Among 11 crystals of space group R3, one is sought whose band gap equals 2.1 eV within 0.1 eV. The candidates are calculated one after the other with LDA in SIESTA. Prior to the calculations, each crystal structure had been relaxed with PBE. The mean atomic mass is known for every candidate and is given in the following table.

\begin{tabular}{lr}
\hline
candidate & mean atomic mass (u) \\
\hline
TaNbH2O6 & 37.2 \\
Li2TaOsO6 & 48.1 \\
AlGa3O6 & 33.2 \\
NaLiTa2O6 & 48.8 \\
Sc2GeSnO6 & 37.7 \\
Ni4Si3Ge & 49.0 \\
Sc2SnPbO6 & 51.2 \\
NaLiTaNbO6 & 40.0 \\
HfCd2GeO6 & 57.2 \\
CaSc2SnO6 & 34.5 \\
MgZnSi2O6 & 24.2 \\
\hline
\end{tabular}

The choice is guided by earlier results for crystals of space group R3: where the mean atomic mass is higher, the band gap mostly takes a smaller value.

1. The first candidate is HfCd2GeO6, whose band gap comes out as 1.8 eV.
2. The value is too low. Taking Sc2SnPbO6 next, whose mean atomic mass is 51.2 u and thus lower, gives 2.2 eV.

As this agrees with the target value of 2.1 eV within the tolerance, this crystal is the one sought.